Calculations with MS2, performed in GPAW 26.7.0, are used to find the number of layers that brings the electron affinity of HfSe2 (CdI2 type) to 5.04 eV within 0.01 eV. All calculations were performed on structures previously relaxed with PBE+D3(BJ). Runs are possible at 1, 2, 3 and 4 layers only, and no other settings were considered.

The search is started at 4 layers, which yields 5.18 eV. With the first run placed at the extreme setting and its value too high, all remaining candidates lay on one side. Of these, 2 layers was calculated next and yielded 5.12 eV. Since the last step was in the right direction but insufficient, the setting is moved on to 1 layer, giving 5.04 eV. This result meets the target within the tolerance. The search was accordingly concluded, three runs having been made in all.